Which pressure gives Hf3SnO8 (P-4m2) the right volume per atom

At which pressure does Hf3SnO8 (P-4m2) reach a volume per atom of 11.06 Å³, within 0.02 Å³? We answer that by running PET-OMat-S calculations in UPET. The runs are limited to 0, 2, 4 and 6 GPa, with nothing in between.

First try: 0 GPa, which gives 11.46 Å³. We know that pressure lowers the volume per atom. With the current value too high, the sensible next step is 4 GPa, and that gives 11.19 Å³. A linear estimate based on the last two runs says about 5.9 GPa. The nearest setting we have is 6 GPa, giving 11.07 Å³. That lands inside the tolerance around the target of 11.06 Å³, so we stop.